The aim is to find the pressure for which Na2S (antifluorite) has a density of 1.82 g/cm³, with a tolerance of 0.01 g/cm³. Each run is a calculation with PBE in the unnamed plane-wave code. Calculations are available only at the following settings: -2, -1, 0, 0.3, 0.7, 1.5, 3, 5 and 10 GPa.

At 0.7 GPa, the first run gives 1.87 g/cm³.

At this point the result is too high. It is known that pressure raises the density. The search therefore continues with 0.3 GPa, and the value becomes 1.85 g/cm³.

The last two runs, joined by a straight line, point to about -0.30 GPa. The nearest available setting is 0 GPa. It gives 1.83 g/cm³.

With this result the target of 1.82 g/cm³ is met, and the search ends.